Searching among crystals that contain zinc for a given density

This section searches 10 crystals that contain zinc for a crystal with a density of 5.805 g/cm³, to within 0.090 g/cm³. Each candidate in turn is calculated in SIESTA with WC.

As a guide, the known mean atomic mass of each candidate is collected in the table that follows.

```
candidate     structure  mean atomic mass (u)
MgZn             P4/mmm                    45
Zn4Hg4Se3S5          Cm                    91
Zn7Te5SeS            Cm                    86
MgZn4CdO6            R3                    41
HfZnAu2S4         I-42m                    96
ScZn2Al2InO8         Pm                    34
MgZn5O6           P-3m1                    37
Mg3ZnF8            C2/m                    24
Mg2ZnCdO4           R3m                    36
ZnGeN2           Pna2_1                    42
```

Previous results for crystals that contain zinc indicate that a higher mean atomic mass mostly comes with a higher density. Candidates are chosen with this in mind.

1. For MgZn5O6, the first candidate, the calculation gives 6.466 g/cm³.
2. Being too high, the value points to a lower mean atomic mass. Accordingly, Mg3ZnF8 (24 u) is calculated next, giving 3.537 g/cm³.
3. A linear estimate from the two latest results places the target near a mean atomic mass of 34 u. Among the remaining candidates, ScZn2Al2InO8 (34 u) is closest, and its result is 5.053 g/cm³.
4. This is too low, so a crystal with a higher mean atomic mass comes next: Mg2ZnCdO4, with 36 u. It gives 5.774 g/cm³.

Here the target of 5.805 g/cm³ is met, and the crystal in question has been found after four runs.